Out of 13 crystals that contain molybdenum, one is sought whose formation energy equals −0.14 eV/atom within 0.03 eV/atom. The formation energy is computed candidate by candidate with rev-vdW-DF2 in VASP.

Previous calculations have determined the mean nearest-neighbour distance of all candidates. The table gives these results.

\begin{tabular}{lr}
\hline
candidate & mean nearest-neighbour distance (Å) \\
\hline
Ti2AlMo (P4/mmm) & 2.724 \\
HfMoS4 (C2/m) & 2.461 \\
Mo2Te3Se (P2\_1/m) & 2.681 \\
Pt3MoTe3Se4S (Pm) & 2.555 \\
PtMoTe4 (P-6m2) & 2.734 \\
MoSbI (P-6m2) & 2.792 \\
ZrMoTe2Se2 (Pm) & 2.670 \\
NbReMo2S8 (Pmm2) & 2.410 \\
Mo2TeS3 (P-3m1) & 2.470 \\
MoSnSe2S2 (Cm) & 2.507 \\
W3MoTe8 (Imm2) & 2.735 \\
Mo4Te5Se3 (Cm) & 2.625 \\
TaMoSe4 (P-6m2) & 2.573 \\
\hline
\end{tabular}

Earlier work on crystals that contain molybdenum links the mean nearest-neighbour distance to the formation energy. Where the mean nearest-neighbour distance is larger, the formation energy is mostly higher as well. This guides the selection. First, Mo2Te3Se is examined. Its formation energy is −0.34 eV/atom. This result is too low. A crystal with a larger mean nearest-neighbour distance is taken next. This is W3MoTe8, with a mean nearest-neighbour distance of 2.735 Å, and it gives −0.10 eV/atom. The last two results define a straight line that meets the target at a mean nearest-neighbour distance near 2.726 Å. The candidate Ti2AlMo, with 2.724 Å, comes closest. The calculation gives −0.34 eV/atom. The result is below the target. Moving to a larger mean nearest-neighbour distance leads to PtMoTe4, whose mean nearest-neighbour distance is 2.734 Å. The calculation gives −0.13 eV/atom. This crystal meets the target of −0.14 eV/atom within the tolerance. Four runs were needed in total.